### Screening crystals that contain chlorine for effective electron mass

To find which of 13 crystals that contain chlorine has an effective electron mass of 0.47 mₑ within 0.01 mₑ, candidates are calculated singly with PBE in FLEUR. Structures used here come from an earlier relaxation with r2SCAN. The following values of band gap come from earlier calculations on the candidates.

```json
[
  {"candidate": "TlCl (rock salt)", "band gap (eV)": 2.4},
  {"candidate": "InCdS2Cl (P2/m)", "band gap (eV)": 0.7},
  {"candidate": "BaClF (P4/nmm)", "band gap (eV)": 5.4},
  {"candidate": "CsSnI2Cl (P4/mmm)", "band gap (eV)": 0.4},
  {"candidate": "NaCl (rock salt)", "band gap (eV)": 5.2},
  {"candidate": "AlCdS2Cl (P2/m)", "band gap (eV)": 1.3},
  {"candidate": "CsPbI2Cl (P4/mmm)", "band gap (eV)": 1.5},
  {"candidate": "LiCl (rock salt)", "band gap (eV)": 6.5},
  {"candidate": "CsPbICl2 (P4/mmm)", "band gap (eV)": 1.6},
  {"candidate": "PbClF (P4/nmm)", "band gap (eV)": 3.5},
  {"candidate": "Rb2SnCl6 (Fm-3m)", "band gap (eV)": 2.6},
  {"candidate": "GaCdS2Cl (P2/m)", "band gap (eV)": 0.7},
  {"candidate": "ScCdS2Cl (P2/m)", "band gap (eV)": 1.1}
]
```

Among crystals that contain chlorine, a larger band gap has mostly gone with a larger effective electron mass in earlier results. The search uses this to pick the next candidate.

A first calculation for CsPbICl2 yields 0.19 mₑ. The target lies above this value, so NaCl, at a larger band gap of 5.2 eV, is calculated next: 0.40 mₑ. The last two results, joined by a straight line, point to a band gap of about 6.4 eV. LiCl, at 6.5 eV, is the closest left and gives 0.47 mₑ. This is the crystal sought. The search took three runs.